We have 13 crystals that contain hydrogen and want one with a band gap of 2.75 eV, give or take 0.30 eV. Each candidate gets its own r2SCAN calculation in VASP. All calculations start from crystal structures that r2SCAN+D3(BJ) has already relaxed.

The following table gives the known mean atomic mass of each candidate.

| candidate | structure | mean atomic mass (u) |
|---|---|---|
| ZnCdH4O4 | P2/m | 24.6 |
| H11C19 | P2_1/c | 8.0 |
| Si2H2O3 | R-3 | 15.2 |
| H2C7S6 | P-1 | 18.6 |
| Au5HI4 | I4/mmm | 149.3 |
| As3H5O10 | P-1 | 21.7 |
| P3H5O10 | P-1 | 14.3 |
| AsP2H5O10 | P-1 | 16.8 |
| H9C12S2NO | P2_1/c | 9.9 |
| ZnAg2SiH8 | P3m1 | 26.4 |
| SnH9C3I | P2_1/m | 20.8 |
| As2PH5O10 | P-1 | 19.2 |
| ZnAu2SiH8 | P3m1 | 41.3 |

The search draws on a trend in earlier results for crystals that contain hydrogen. Those with a higher mean atomic mass mostly show a smaller band gap.

For As2PH5O10, the first candidate, the calculation returns 4.52 eV. Since the value lies above the target, we choose ZnAg2SiH8 for its higher mean atomic mass, 26.4 u. Its result is 0.00 eV. Since the value lies below the target, we choose SnH9C3I for its lower mean atomic mass, 20.8 u. Its result is 4.31 eV. Too high. We turn to ZnCdH4O4, whose mean atomic mass is higher at 24.6 u, and obtain 2.56 eV. With that, the search finds its crystal and ends.